Calculations with PBE in GPAW with local orbitals are used to find the pressure that brings the band gap of Cd4SeS3 (Cm) to 1.09 eV, within 0.01 eV. Calculations can be done at 0, 2, 4 and 6 GPa and at no other setting.

At 0 GPa, the first run gives 0.87 eV.

A value that is too low at the outermost setting leaves a single direction open. The search therefore continues with 2 GPa and obtains 0.95 eV.

By a linear estimate from the last two runs, the target lies at about 5.5 GPa. The next run is at 6 GPa, the nearest available setting, and gives 1.08 eV.

This is within the tolerance, and the search ends.